For Pb3Te2S (I4/mmm), the biaxial strain in the (001) plane is sought at which its volume per atom comes to 33.2 Å³, within 0.1 Å³, by means of r2SCAN calculations performed with VASP 6.6.1. Calculations are available only at -1.6, -0.8, 0, +0.8 and +1.6 %, so the answer can be given only in terms of these settings.

The search begins at -0.8 %, where the calculation yields 31.8 Å³. The present value is too low. Given that stretching a crystal usually gives it more volume, the appropriate step is towards +0.8 %, and the run at that setting returned 32.8 Å³. From a straight line through the last two results, the target should be reached at about +1.44 %, and the run at the nearest available setting, +1.6 %, yields 33.2 Å³. This falls within the tolerance around the target of 33.2 Å³, so the search closes after three runs.

For reference, the table that follows lists every run discussed so far, arranged in the sequence in which it was performed.

| strain (%) | volume per atom (Å³) |
|---|---|
| -0.8 | 31.8 |
| 0.8 | 32.8 |
| 1.6 | 33.2 |